Pressure as a means to set the minimum optical phonon frequency of Zr3PbO4F6 (Fm-3m)

Using the unnamed code with r2SCAN, we search for the pressure that brings the minimum optical phonon frequency of Zr3PbO4F6 (Fm-3m) to 73.2 cm⁻¹ within 0.8 cm⁻¹. Calculations are available only at 0, 4, 8, 12 and 16 GPa.

We begin at 8 GPa and obtain 67.0 cm⁻¹. A second point is needed, as the value is too low and its trend unknown. At 16 GPa, it is 75.4 cm⁻¹.

The target falls between 8 GPa and 16 GPa. The intermediate setting 12 GPa gives 71.5 cm⁻¹. The neighbouring settings 12 GPa and 16 GPa bracket the target of 73.2 cm⁻¹, but neither result is within tolerance. The closest is 12 GPa, with 71.5 cm⁻¹. Linear interpolation between the two reaches the target at about 13.7 GPa.